Tuning the band gap of KZrCuS3 (Cmcm) through the biaxial strain in the (100) plane

Our aim is a band gap of 0.56 eV for KZrCuS3 (Cmcm), within 0.01 eV, by choosing the biaxial strain in the (100) plane. We find the right setting through RPBE calculations done with GPAW 26.7.0. The crystal structures were not relaxed with the same method. That step had already been done with PBE. Calculations can be run only at the settings -1, 0, +1 and +2 %.

We begin at 0 %, which gives 0.67 eV. The result exceeds the target, and we do not yet know which way to go. So we try -1 %, where the value is 0.72 eV. Fitting a straight line to the last two points, we expect the target at roughly +2.2 %. The closest available choice, +2 %, yields 0.56 eV. That lies close enough to the target of 0.56 eV, and the search is complete after three runs.